# Screening crystals that contain selenium by band gap

Among 12 crystals that contain selenium, find one with a band gap of 1.084 eV to within 0.090 eV. Each candidate needs its own SCAN calculation in VASP. The geometries come from an earlier relaxation with PBE.

For each candidate we already have the mean atomic mass:

| candidate | mean atomic mass (u) |
|---|---|
| CdPbSe2 (P4/mmm) | 119.4 |
| Cd6Te5Se (P31m) | 116.0 |
| ZnPb3Se4 (R-3m) | 125.4 |
| Zn5CdSeS5 (P3m1) | 56.5 |
| MnSe (I-4m2) | 67.0 |
| ZrPbSe3 (P4mm) | 107.1 |
| SnBiSbSe4 (I-4m2) | 109.3 |
| Mg6Te2SeS3 (P31m) | 48.0 |
| Rb2SeBr6 (Fm-3m) | 81.0 |
| Ge2TeSe (Pm) | 88.0 |
| MnPtSe2 (P-3m1) | 102.0 |
| Sn3Se2O4 (C2) | 64.2 |

Earlier work on crystals that contain selenium helps here. In those crystals, the band gap mostly falls as the mean atomic mass rises. So we pick candidates accordingly.

First up is Cd6Te5Se, with a result of 0.806 eV. Too low. The next candidate should have a lower mean atomic mass. We take ZrPbSe3 (107.1 u), which gives 1.084 eV. That is the crystal we wanted. It took two runs.